Which of 10 crystals that contain tantalum has a formation energy of -2.961 eV/atom, within 0.100 eV/atom? We calculate the formation energy for one candidate at a time with LDA in VASP. For each candidate, earlier calculations supply the mean nearest-neighbour distance, shown in the table that follows.

<table>
<tr><th>candidate</th><th>structure</th><th>mean nearest-neighbour distance (Å)</th></tr>
<tr><td>Ca2TaBiO6</td><td>P4/mmm</td><td>2.199</td></tr>
<tr><td>Ta4PC3</td><td>Pm-3m</td><td>2.293</td></tr>
<tr><td>Ta2NbSi6</td><td>C222</td><td>2.556</td></tr>
<tr><td>TaAlSi2O8</td><td>I-4m2</td><td>1.677</td></tr>
<tr><td>TiTaNbC3</td><td>P3m1</td><td>2.180</td></tr>
<tr><td>TaNbCu2O6</td><td>R-3</td><td>1.944</td></tr>
<tr><td>Na4Ta3NbO12</td><td>Im-3m</td><td>2.123</td></tr>
<tr><td>Ti3TaGe2</td><td>I4mm</td><td>2.593</td></tr>
<tr><td>TaCuWMo3</td><td>R3m</td><td>2.648</td></tr>
<tr><td>Ti3TaTe8</td><td>P-3m1</td><td>2.733</td></tr>
</table>

Among crystals that contain tantalum, a larger mean nearest-neighbour distance mostly goes with a higher formation energy, according to earlier results. The search uses this to choose among the candidates.

1. The search begins with Ca2TaBiO6. Its formation energy comes out at -2.483 eV/atom.
2. Too high, so we turn to Na4Ta3NbO12, whose mean nearest-neighbour distance of 2.123 Å is smaller. It gives -2.938 eV/atom.

This crystal matches the target of -2.961 eV/atom, so no further candidate is needed.